## Matching a wanted mean nearest-neighbour distance across crystals of space group C2/c

Using GPAW 26.7.0 with PBE+D3(BJ), the workflow calculates the mean nearest-neighbour distance of 10 crystals of space group C2/c one by one until it finds a value of 2.37 Å, within 0.03 Å. The table below gives the mean atomic mass of each candidate, which is available before the search begins.

| candidate | mean atomic mass (u) |
|---|---|
| ZrCl4 | 46.60 |
| BiAsN2F2 | 58.32 |
| PdBr2 | 88.74 |
| SnCl4 | 52.10 |
| TiIrBr6 | 89.94 |
| TaPtSe4 | 115.32 |
| PtSnSe4 | 104.95 |
| ZnWO4 | 52.20 |
| HfCl4 | 64.06 |
| TiCl4 | 37.93 |

Since, among crystals of space group C2/c, the mean nearest-neighbour distance has mostly been larger where the mean atomic mass is higher, the workflow takes this into account when choosing the next candidate. For PtSnSe4, the first crystal calculated, the mean nearest-neighbour distance is 2.55 Å. With the last result too high, PdBr2 is chosen next for its lower mean atomic mass of 88.74 u. Its calculation gives 2.46 Å. The linear estimate from the last two results is a mean atomic mass of about 72.53 u. Among those left, HfCl4 lies closest (64.06 u) and gives 2.39 Å. This crystal satisfies the target within the tolerance, which ends the search after three runs.